**Search over thickness of a film with (100) faces for a target mean nearest-neighbour distance in Cd4HgTe5 (I-4)**

The task is to find the thickness of a film with (100) faces at which the mean nearest-neighbour distance of Cd4HgTe5 (I-4) reaches 2.7200 Å, within 0.0006 Å, using PET-MAD-S 1.6 calculations in UPET. Runs are possible at 5.1, 10.3, 15.4 and 20.5 Å only, so the answer has to be one of these settings.

The first run, at 15.4 Å, gives 2.7569 Å.

This is too high, and one run does not show which way to go, so a second run is made at 10.3 Å. It gives 2.7196 Å. With this value inside the tolerance, the search stops after two runs.